The task is to find the pressure at which CaAl2 (cubic Laves) has a mean nearest-neighbour distance of 2.956 Å, to within 0.002 Å. I use PBEsol in VASP for the runs. Runs are possible at 0, 0.5, 1 and 2 GPa, and at no settings outside this list.

The first run, at 0.5 GPa, gives 2.964 Å. The value so far is too high. Since pressure usually brings the atoms closer together, I moved to 1 GPa, which gave 2.956 Å. That is within the tolerance, so the search stops here.